Search for a target Drude plasma energy among crystals that contain niobium

This section searches 10 crystals that contain niobium for one whose Drude plasma energy is 6.91 eV, within 0.20 eV. Each candidate is calculated separately with PBE in VASP.

Earlier calculations give the following values of Fermi velocity for the candidates.

```
candidate,mean Fermi velocity (×10⁵ m/s)
NbW (Cmme),5.9
HfNbCN (R3m),6.5
NbCrCN (P3m1),2.6
TaNbGe2 (R-3m),4.5
NbMn2Al (Heusler),2.2
TaNbCo2 (P4/mmm),3.1
NbC (WC type),3.6
NbAlC2 (R-3m),6.7
NbGa3 (I4/mmm),3.3
TaNbCN (R3m),7.7
```

In selecting candidates, use was made of the observation that crystals that contain niobium with a higher Fermi velocity mostly have a higher Drude plasma energy, according to earlier results.

For the first candidate, NbGa3, the Drude plasma energy comes out as 2.15 eV. Since the result is too low, TaNbCN is chosen next for its higher Fermi velocity of 7.7 ×10⁵ m/s. Its calculated value is 6.83 eV. As the result lies within the tolerance, the search ended with this crystal.